## Finding a target maximum zone-centre phonon frequency without LO shift among crystals that contain magnesium

The runs below search 10 crystals that contain magnesium for one whose maximum zone-centre phonon frequency without LO shift is 442.59 cm⁻¹, allowing 10.00 cm⁻¹ either way. Each run covers one candidate and uses MACE-MPA-0 in MACE 0.3.16.

Previous calculations provide the mean nearest-neighbour distance of each candidate. They are summarised in the table below.

| candidate | structure | mean nearest-neighbour distance (Å) |
|---|---|---|
| K2MgZrO4 | F-43m | 2.39 |
| MgNbC2 | P4/mmm | 2.23 |
| MgHfFe2Pt2 | Imm2 | 2.60 |
| Mg2Pb2Te3Se | Pmmm | 3.06 |
| Mg2PbS3 | P-3m1 | 2.70 |
| Mg4BeSe5 | I-4 | 2.44 |
| BaMg4 | I4/mmm | 3.19 |
| MgCd3Se2S2 | P3m1 | 2.59 |
| Mg5CuO6 | P2/m | 2.08 |
| Mg2Co3Ni3C2 | P-4m2 | 2.04 |

Among crystals that contain magnesium, earlier results suggest that the maximum zone-centre phonon frequency without LO shift mostly falls as the mean nearest-neighbour distance rises. The search uses this to choose the next candidate. First, Mg2Pb2Te3Se is calculated. Its maximum zone-centre phonon frequency without LO shift is 191.31 cm⁻¹. That is below the target. The next candidate therefore has a smaller mean nearest-neighbour distance: MgCd3Se2S2, at 2.59 Å, which gives 289.14 cm⁻¹. The last result is too low, so a crystal with a smaller mean nearest-neighbour distance is next: MgNbC2, whose mean nearest-neighbour distance is 2.23 Å. It gives 504.58 cm⁻¹. By a linear estimate from the last two results, the target corresponds to a mean nearest-neighbour distance near 2.33 Å. The closest remaining candidate is K2MgZrO4 (2.39 Å), which yields 837.11 cm⁻¹. With K2MgZrO4, the result went the wrong way. This shows that the mean nearest-neighbour distance is not the only factor, and the search continues from here. To bring the result down, the search picks a crystal with a larger mean nearest-neighbour distance: Mg4BeSe5 (2.44 Å). It gives 438.62 cm⁻¹. This is the crystal that was looked for, found after five runs.